This search asks at which pressure the density of SiSn (wurtzite) reaches 4.790 g/cm³, within 0.010 g/cm³. PBEsol calculations in VASP answer it. For this question, the data set offers runs at 0, 1, 2 and 4 GPa and nowhere else.

At 0 GPa, the first calculation yields 4.530 g/cm³. The value so far is too low. Since pressure raises the density, the search moves to 2 GPa, which gives 4.668 g/cm³.

A linear estimate from the last two runs puts the target near 3.8 GPa. We run at 4 GPa, the closest setting available, and obtain 4.795 g/cm³. The result is close enough to the target, and no further run is needed.